Among 12 crystals that contain gallium, a crystal is sought whose maximum zone-centre phonon frequency without LO shift lies within 20.00 cm⁻¹ of 356.32 cm⁻¹. The maximum zone-centre phonon frequency without LO shift is obtained candidate by candidate from MACE-MPA-0 calculations in MACE 0.3.16.

The candidates and their volumes per atom, as known from earlier calculations, are summarised below.

| candidate | structure | volume per atom (Å³) |
|---|---|---|
| GaIn5As5N | P3m1 | 26.67 |
| GaInTe2 | P4/mmm | 28.49 |
| ThGaSi | I-4m2 | 21.33 |
| SrGa2O4 | Cc | 15.14 |
| Al3Ga2Sb2As3 | R3m | 25.85 |
| TaGaNi3Cu3 | Pmmm | 12.51 |
| NaGaCuS3 | Imm2 | 19.12 |
| La2TiGaO6 | P4/mmm | 12.16 |
| AlGaB2P4 | P-42m | 15.65 |
| LiGaPtCl6 | P-31c | 21.17 |
| AlGa2Ag3O6 | C2/m | 12.19 |
| YGaIn2N4 | Pm | 15.48 |

Among crystals that contain gallium, earlier results indicate that a larger volume per atom mostly goes with a lower maximum zone-centre phonon frequency without LO shift. The selection of candidates is guided accordingly.

1. The search started from LiGaPtCl6, for which the calculated maximum zone-centre phonon frequency without LO shift is 260.22 cm⁻¹.
2. Because the result is too low, a candidate with a smaller volume per atom followed, namely NaGaCuS3 with 19.12 Å³. The calculated value is 358.73 cm⁻¹.

This identifies the crystal sought, and no further candidates need to be examined.